Matching a set longitudinal speed of sound among crystals that contain indium

Target: a longitudinal speed of sound of 5.1 km/s, within 0.1 km/s, among 11 crystals that contain indium. Candidates are run one by one with r2SCAN in the unnamed code.

Known mean atomic masses of the candidates:

| candidate | mean atomic mass (u) |
|---|---|
| In4BiAs3 (P-43m) | 111.6 |
| GaIn6P7 (R3) | 69.7 |
| Y3InN (Pm-3m) | 79.1 |
| Ga2In5N7 (R3m) | 58.0 |
| ScIn3C3 (P6_3/mmc) | 60.8 |
| InSb (zinc blende) | 118.3 |
| In2Ag2S3O (Pm) | 69.7 |
| Ga2In5Sb7 (R3m) | 111.8 |
| GaIn6As7 (R3) | 91.6 |
| In2BAsP2 (Cm) | 62.9 |
| InAs (zinc blende) | 94.9 |

Among crystals that contain indium, a higher mean atomic mass has mostly gone with a lower longitudinal speed of sound in earlier results, and the choice follows this.

GaIn6As7 is run first and yields 4.3 km/s. Too low. Next comes GaIn6P7, with a lower mean atomic mass of 69.7 u, giving 5.1 km/s. This is the crystal the search was for, and no further candidate is checked.